This section searches 10 crystals of two elements for a longitudinal speed of sound of 5.994 km/s, within 0.100 km/s. Calculations are done individually with VASP 6.6.1, using PBEsol. Values of mean nearest-neighbour distance for each candidate, from earlier calculations, are listed below.

```
candidate           mean nearest-neighbour distance (Å)
NbO2 (rutile)                                    2.0110
SnC (P6_3mc)                                     2.1783
Al5Mo (R32)                                      2.7113
FeNi5 (Pmmm)                                     2.4531
CdPt (P4/mmm)                                    2.8369
ZrNi3 (Cu3Au type)                               2.6143
AgMo3 (Pm-3n)                                    2.5667
AlCo (P2_13)                                     2.3607
TiS2 (Fd-3m)                                     2.4050
CdAu3 (Cu3Au type)                               2.9161
```

Among crystals of two elements, a larger mean nearest-neighbour distance has mostly been found together with a lower longitudinal speed of sound in earlier results. This trend is used to select candidates.

Starting with CdAu3, the result is 3.271 km/s. Since the value is below the target, AlCo is chosen next for its smaller mean nearest-neighbour distance of 2.3607 Å. It yields 7.036 km/s. A linear estimate from the last two results gives a mean nearest-neighbour distance of roughly 2.5144 Å. The closest remaining candidate is AgMo3 (2.5667 Å), with a result of 5.638 km/s. Fitting a straight line to the last two points, the target corresponds to a mean nearest-neighbour distance near 2.5142 Å. FeNi5, at 2.4531 Å, is the nearest candidate left and yields 6.291 km/s. The search terminates here, after four runs, with no crystal found. The current results, read against the search rule, indicate a mean nearest-neighbour distance between 2.4531 Å and 2.5667 Å for the wanted crystal. No remaining candidate has a mean nearest-neighbour distance within these limits. The closest computed value was 6.291 km/s, for FeNi5.